At which biaxial strain in its plane does Ga2In2Se3S (single layer) attain a minimum direct gap of 1.838 eV, within a tolerance of 0.080 eV? Calculations with HSE06@PBE in GPAW are used to answer this. The geometries were taken from an earlier relaxation carried out with r2SCAN. Calculations are available only at the following settings: 0, +1.2, +2.4 and +4.8 %.

An initial calculation at +4.8 % yields 1.570 eV.
With the first run placed at the limit of the range and its value below the target, the choice of direction is fixed. The workflow proceeds to +2.4 %, for which the result is 1.994 eV.
No available setting reproduces 1.838 eV within the tolerance. The neighbouring settings +2.4 % and +4.8 % bracket the target, and the better of them, +2.4 %, gives 1.994 eV. A straight line through both results reaches the target at approximately +3.3 %.